The aim was to find the biaxial strain in the (001) plane that brings the volume per atom of TiCoSb (half-Heusler) to 17.3 Å³, within 0.1 Å³. I calculated it with WC in SIESTA. I can only run the calculation at the following settings: -1.2, 0, +1.2 and +2.4 %.

At 0 %, the first run gives 16.7 Å³. The current value is too low. From physics, stretching a crystal usually gives it more volume. The next setting is therefore +2.4 %, and there the value is 17.2 Å³. That result lies close enough to the target of 17.3 Å³, and the search stops after two runs.